**SiC (wurtzite): solving for the pressure at a wanted isotopically pure lattice thermal conductivity at 300 K**

For SiC (wurtzite), I searched for the pressure that gives an isotopically pure lattice thermal conductivity at 300 K of 628 W/(m K) within 7 W/(m K), using PBEsol in GPAW 26.7.0. The setting can only take the values 0, 1.5, 3 and 6 GPa.

The initial calculation at 6 GPa gives 694 W/(m K).

Too high at the extreme setting means the remaining settings are all on one side. The next run uses 3 GPa and returns 625 W/(m K).

The target was 628 W/(m K), and this result is within the tolerance, which ends the search.